The question considered here is at which share of Ge replaced by C the mean nearest-neighbour distance of Ge (diamond) reaches 2.067 Å, to within 0.040 Å. It is answered by calculations with r2SCAN in VASP 6.6.1. The available settings are restricted to 0, 37.5, 50, 87.5 and 100 %, and no intermediate values can be computed.

The initial run is made at 50 %. It gives 1.987 Å. The value falls short of the target. One run alone does not indicate the direction of change, so a further run follows at 37.5 %, giving 2.091 Å. The result is thus close enough to the target, and the search is complete after two runs.